Task: find the biaxial strain in the (100) plane that brings the in-plane stress of SiO2 (Ama2) to -0.6 GPa. The result may deviate by 0.1 GPa. We compute with PBEsol in VASP 6.6.1. We can run the calculation at -2, -1, +1 and +2 %, and at no other setting.

We start at -2 %. The result is -1.2 GPa. The value so far is too low. We know that more stretching needs more tensile stress. The next setting is therefore +1 %. It gives 0.7 GPa.

The linear estimate from the last two runs is about -1.1 %. We run the nearest setting, -1 %. The result is -0.6 GPa. This is close enough. The search is complete after three runs.